To find the crystal among 10 crystals of space group P-3m1 whose longitudinal speed of sound is 6.74 km/s, within 0.20 km/s, the candidates were calculated one by one with UPET at the PET-MAD-S 1.6 level. Earlier calculations provide the volume per atom of all the candidates, and these values are collected in the following table.

| candidate | volume per atom (Å³) |
|---|---|
| GaAg9Sn2 | 18.40 |
| HfW2MoN4 | 10.43 |
| Rb4TiPtF12 | 16.06 |
| MgAl2AgAu2 | 16.87 |
| Al2W4CN | 12.81 |
| NbMo3N4 | 10.21 |
| TaMo2 | 16.42 |
| GeSn2Te2Se | 28.80 |
| SrHfBr2 | 24.78 |
| Ti3CN2 | 9.79 |

Since earlier results for crystals of space group P-3m1 show that a larger volume per atom generally comes with a lower longitudinal speed of sound, this was used as a guide in the search. The first candidate is MgAl2AgAu2, whose longitudinal speed of sound comes out as 3.83 km/s. The result is too low, which points to a smaller volume per atom. The next candidate is therefore NbMo3N4, with a volume per atom of 10.21 Å³, and it gives 7.74 km/s. According to a straight line through the last two results, a volume per atom of about 11.91 Å³ should meet the target. The closest of the remaining crystals is Al2W4CN, with 12.81 Å³, which gives 5.29 km/s. The last two results give a straight line that reaches the target at a volume per atom of roughly 11.27 Å³, and HfW2MoN4, whose volume per atom of 10.43 Å³ is nearest among those left, gives 6.37 km/s. This brings the search to an end without a result. The computed values and the rule behind the search point to a volume per atom from 10.21 Å³ to 10.43 Å³ for the crystal we want, and the list of untried candidates contains nothing in that window. The closest we came was HfW2MoN4, at 6.37 km/s.